For TlPd3 (I4/mmm), the mean nearest-neighbour distance depends on the biaxial strain in the (110) plane. The aim is to find the setting that gives 2.8157 Å within a tolerance of 0.0009 Å, and PET-OMAD-S calculations in UPET 0.3.1 are used for this. Only a limited set of settings is available for the calculations, namely 0, +0.5, +1 and +1.5 %.

A starting value of 2.7980 Å is obtained at 0 %. The next setting is fixed by the observation that stretching a crystal usually moves its atoms apart. As the present value is too low, the run is made at +0.5 %. It gives 2.8036 Å.

From a linear estimate based on the last two results, the target should be reached near +1.58 %. The run is therefore made at +1.5 %, the closest setting available, and 2.8152 Å is obtained. This value is accepted, as it lies within the tolerance of the target.